Among 12 crystals of space group I4mm, we want one with a transverse speed of sound of 1.27 km/s, accepting a deviation of up to 0.05 km/s. The candidates are run one by one with SevenNet-0 in SevenNet 0.13.0.

Below are the values of mean nearest-neighbour distance for all candidates, as obtained in earlier calculations.

| candidate | mean nearest-neighbour distance (Å) |
|---|---|
| ZrTiVN3 | 2.0800 |
| Ti4V4Mn4Fe3Co | 2.4870 |
| HfPtBi | 2.8974 |
| La4BiSb | 3.3250 |
| Ta2V2Si4As3P | 2.5399 |
| Th4SeS3O4 | 2.6154 |
| NiCuRh | 2.5346 |
| TiTaMo | 2.7706 |
| BaAuSi2Ge | 2.7348 |
| LaNi2SiGe | 2.5151 |
| Ta2V2Si4AsP3 | 2.4984 |
| Ti4V4Mn4FeCo3 | 2.4520 |

For crystals of space group I4mm, previous results suggest that the mean nearest-neighbour distance and the transverse speed of sound tend to move in opposite directions: a larger mean nearest-neighbour distance mostly means a lower transverse speed of sound. The search makes use of this.

For the first candidate, LaNi2SiGe, the result is 2.26 km/s. That is too high, so the next candidate should have a larger mean nearest-neighbour distance. We chose HfPtBi, whose mean nearest-neighbour distance is 2.8974 Å, and it gives 1.26 km/s. This crystal is the one we were looking for, so the search stops here.